Selecting among crystals that contain molybdenum by longitudinal speed of sound

This section identifies which of 11 crystals that contain molybdenum reaches a longitudinal speed of sound of 6.4 km/s to within 0.1 km/s. Each candidate is calculated in turn with SevenNet-l3i5 in SevenNet 0.13.0. The following table lists the mean nearest-neighbour distance of the candidates, taken from earlier calculations.

```
candidate   structure  mean nearest-neighbour distance (Å)
ZrWMo2N4        P-3m1                                 2.22
Co2NiMoSi8        R3m                                 2.32
TaMoAsC          P3m1                                 2.31
MoSiC2         P6_3mc                                 1.92
MoN           WC type                                 2.19
MoPb3O8          Immm                                 2.05
HfMoN2          P-3m1                                 2.25
CrMoC2           R-3m                                 2.10
TiMoC            P3m1                                 2.10
Hf3Mo3Sn2         R32                                 2.74
WMoSi4           Cmmm                                 2.60
```

The choice of candidates follows a trend from earlier results for crystals that contain molybdenum: a larger mean nearest-neighbour distance mostly comes with a lower longitudinal speed of sound.

As the first candidate, CrMoC2 has a longitudinal speed of sound of 7.8 km/s.

Being above the target, the result calls for a larger mean nearest-neighbour distance. The next candidate, Co2NiMoSi8 at 2.32 Å, gives 6.4 km/s.

It is the crystal that was looked for, and the search ends here.